### Search over pressure for the volume per atom of Mo3Ge (Pm-3n)

Mo3Ge (Pm-3n): vary pressure until the volume per atom is 14.305 Å³ (tolerance 0.020 Å³). Calculated with LDA using CP2K. Runs are available only at 0, 1.5, 3, 4.5 and 6 GPa.

Initial setting 0 GPa, result 14.540 Å³.

Value so far is too high. Since pressure lowers the volume per atom, the next setting is 1.5 GPa, which gives 14.461 Å³.

Estimate by straight line: 4.5 GPa. Next run at 4.5 GPa: 14.309 Å³.

The result is close enough to 14.305 Å³. Search ends.